The aim was a volume per atom of 13.49 Å³ for Si6SnC3 (Cm), to within 0.04 Å³, by adjusting the pressure. The calculations used PET-MAD-S 1.6 in UPET 0.3.1. Calculations can only be run at the following settings: 0, 3, 6 and 9 GPa.

At 0 GPa, the calculation gives 13.82 Å³.

Because pressure lowers the volume per atom, and the current value is too high, the appropriate next step is 6 GPa. The run there gives 13.24 Å³.

A straight line through the last two runs reaches the target at about 3.4 GPa. The nearest available setting is 3 GPa, which gave 13.51 Å³.

This lies within the tolerance, so the search ends here.